**Mean nearest-neighbour distance of SnSiO4 (P2) as a function of share of Si replaced by Ge**

For SnSiO4 (P2), the mean nearest-neighbour distance is to be brought to 1.720 Å within 0.005 Å by choosing the share of Si replaced by Ge. Runs use MACE-MPA-0 in MACE 0.3.16. Calculations are limited to 0, 33.3, 66.7 and 100 %.

The first run, at 66.7 %, gives 1.781 Å.

That is too high, and one run does not show which way to go. A second run at 0 % gives 1.722 Å. That meets the target of 1.720 Å within the tolerance, so no further runs are needed.